### Determination of the pressure at which Cu3Ru5 (Im-3m) attains a specified lattice parameter a

For Cu3Ru5 (Im-3m), the pressure is to be found at which the lattice parameter a equals 5.8667 Å within 0.0030 Å. Runs are made with PBEsol in VASP. Only the settings 0, 2, 4, 6 and 8 GPa can be used for runs.

The initial run is carried out at 0 GPa and gives 5.9091 Å. A value that is too high has been obtained up to this point. Given that pressure usually shortens the lattice parameters, the next run is made at 4 GPa. The result is 5.8796 Å.

A linear estimate from the last two results places the target near 5.7 GPa. The closest setting available is 6 GPa, which yields 5.8657 Å. The result agrees with the target, 5.8667 Å, to within the tolerance. The search is therefore stopped.